The search covers 9 crystals of space group P4/mmm that contain rhodium, with the goal of a mean nearest-neighbour distance of 2.7427 Å to within 0.0100 Å. Candidates are calculated one by one with PET-OMat-S as implemented in UPET.

Before the search, the mean atomic mass of all candidates is known. The values are given below.

```
candidate	mean atomic mass (u)
LaIn5Rh	116.6
AgRh	105.4
Mn2GaRh	70.6
Al4CoNi2Rh	48.4
Co2RhW	101.2
Al3Ni2Rh	50.2
Al2CuRh	55.1
Rh6SiGe	89.8
Al10Ni3Rh2	43.4
```

For crystals of space group P4/mmm that contain rhodium, earlier results show a general trend: where the mean atomic mass is higher, the mean nearest-neighbour distance is mostly larger. This trend guides the choice.

The first candidate is Al10Ni3Rh2, whose mean nearest-neighbour distance comes out as 2.4907 Å. The result lies below the target, so the search turns to Rh6SiGe, whose mean atomic mass of 89.8 u is higher. Its calculated value is 2.6692 Å. A straight line through the last two results places the target at a mean atomic mass of about 108.9 u. Of the remaining candidates, AgRh comes nearest, with 105.4 u, and it gives 2.7377 Å. This crystal meets the target of 2.7427 Å within the tolerance, and the search ends after three runs.